The task is to find the pressure that brings the band gap of In2Ge2O7 (Fd-3m) to 1.491 eV, within 0.010 eV. Each run uses PBEsol in SIESTA 5.4.2. Runs are possible at 0, 2, 4 and 6 GPa only.

The initial setting is 4 GPa, and the result is 1.403 eV. Too low so far. Since one run cannot show the direction, the search tries 2 GPa next, which gives 1.315 eV. A linear estimate from the last two runs puts the target near 6.0 GPa. The run at 6 GPa, the closest setting available, gives 1.488 eV. The value falls within the tolerance of the target, which ends the search.